The task is to find, among 13 crystals of space group P-6, a crystal with a bulk modulus of 216.79 GPa, to within 6.00 GPa. Each candidate is calculated separately with SevenNet-l3i5 in SevenNet 0.13.0.

The table below lists the formation energy of each candidate from earlier calculations.

| candidate | formation energy (eV/atom) |
|---|---|
| Ge3Sn3N8 | 0.122 |
| Ni3Pd3Si2Ge | -0.588 |
| ZrCrN2 | -0.629 |
| NbAlN2 | -0.817 |
| Ta3Co3SiGe2 | -0.449 |
| Ti3Co3SiGe2 | -0.697 |
| Zr3Co3Si2Ge | -0.791 |
| Ta2NbN3 | -1.156 |
| Al3P3N8 | -0.780 |
| ZnPd6BBi | -0.282 |
| Fe3Rh3Si2Ge | -0.450 |
| Ta9FeCoS6 | -0.758 |
| ZrMoN2 | -0.828 |

For crystals of space group P-6, earlier results link a higher formation energy to a lower bulk modulus in most cases. The choice of candidates follows this rule. For Al3P3N8, the first candidate, the calculation gives 190.31 GPa. We need a higher value and therefore a lower formation energy. The next candidate, NbAlN2 (-0.817 eV/atom), yields 219.78 GPa. This crystal meets the target of 216.79 GPa, and the search stops here.